**Searching over the shear strain between [001] and [110] for a target maximum zone-centre phonon frequency without LO shift in AlNi (CsCl type)**

The task is to find the shear strain between [001] and [110] at which AlNi (CsCl type) has a maximum zone-centre phonon frequency without LO shift of 347.30 cm⁻¹, allowing a deviation of 3.00 cm⁻¹. To do so, we perform calculations with PET-OMAD-S in UPET 0.3.1. Only the settings 0, +2.25, +4.5 and +6.75 % are available for the calculations.

To begin with, we try 0 %, and the result is 297.18 cm⁻¹. With the first run at an end of the range and its result too low, the remaining candidates lie on one side. +4.5 % is run next and gives 331.00 cm⁻¹.

If we draw a straight line through the last two runs, it meets the target at roughly +6.7 %. We therefore take the nearest available setting, +6.75 %, and obtain 349.28 cm⁻¹. The value agrees with the target of 347.30 cm⁻¹ within the tolerance, which concludes the search after three runs.

To close this part, the runs are shown once more in a single table, in the order in which they were done.

```json
[
  {"strain (%)": 0, "max. phonon at Γ, no LO shift (cm⁻¹)": 297.18},
  {"strain (%)": 4.5, "max. phonon at Γ, no LO shift (cm⁻¹)": 331.00},
  {"strain (%)": 6.75, "max. phonon at Γ, no LO shift (cm⁻¹)": 349.28}
]
```